Selecting from films that contain molybdenum by surface energy

The task is to find a crystal with a surface energy of 2.48 J/m², within 0.09 J/m², among 12 films that contain molybdenum. The surface energy of each candidate is computed separately with PET-OMAD-S in UPET 0.3.1. From earlier calculations, the candidates have the following mean nearest-neighbour distance:

<table>
<tr><th>candidate</th><th>crystal structure</th><th>film</th><th>mean nearest-neighbour distance (Å)</th></tr>
<tr><td>W2MoSi4Ge2(110)</td><td>Imm2</td><td>9.3 Å</td><td>2.5372</td></tr>
<tr><td>WMo2Si6(001)</td><td>C222</td><td>13.2 Å</td><td>2.5032</td></tr>
<tr><td>NbWMoSi6(100)</td><td>Fmm2</td><td>6.8 Å</td><td>2.5563</td></tr>
<tr><td>MoPbO4(001)</td><td>I4_1/a</td><td>6.2 Å</td><td>1.8926</td></tr>
<tr><td>Ta2WMo2(010)</td><td>Fmmm</td><td>4.6 Å</td><td>2.6132</td></tr>
<tr><td>Rh3Mo(0001)</td><td>P6_3/mmc</td><td>6.6 Å</td><td>2.5992</td></tr>
<tr><td>MoP2(010)</td><td>Cmc2_1</td><td>16.7 Å</td><td>2.2668</td></tr>
<tr><td>NbMo2(0001)</td><td>CdI2 type</td><td>11.2 Å</td><td>2.6319</td></tr>
<tr><td>TiMoSi2Ge2(100)</td><td>C2</td><td>6.3 Å</td><td>2.5398</td></tr>
<tr><td>ReMoTe2S2(110)</td><td>Imm2</td><td>15.0 Å</td><td>2.4673</td></tr>
<tr><td>Ti3MoN2(010)</td><td>Imm2</td><td>6.2 Å</td><td>1.9933</td></tr>
<tr><td>WMoSi2(10-10)</td><td>P-3m1</td><td>5.4 Å</td><td>2.4971</td></tr>
</table>

In earlier results for films that contain molybdenum, crystals with a larger mean nearest-neighbour distance mostly have a higher surface energy. This rule, which applies to films that contain molybdenum, directs the search.

We begin with Ti3MoN2(010) and obtain 1.99 J/m². The result is below target, so a larger mean nearest-neighbour distance is called for. MoP2(010) has 2.2668 Å and comes out at 1.45 J/m². This departs from the rule of thumb, since the result for MoP2(010) moved away from the target. The mean nearest-neighbour distance is not all that counts. The search continues. With the value too low, NbWMoSi6(100) is chosen next for its larger mean nearest-neighbour distance of 2.5563 Å. The calculation returns 2.17 J/m². This is too low, so a crystal with a larger mean nearest-neighbour distance is tried next: NbMo2(0001), whose mean nearest-neighbour distance is 2.6319 Å. It gives 3.22 J/m². From the last two results, a linear estimate gives a mean nearest-neighbour distance of roughly 2.5786 Å. Among the candidates left, Rh3Mo(0001) is nearest with 2.5992 Å. The result is 2.44 J/m². The search therefore ends with this crystal.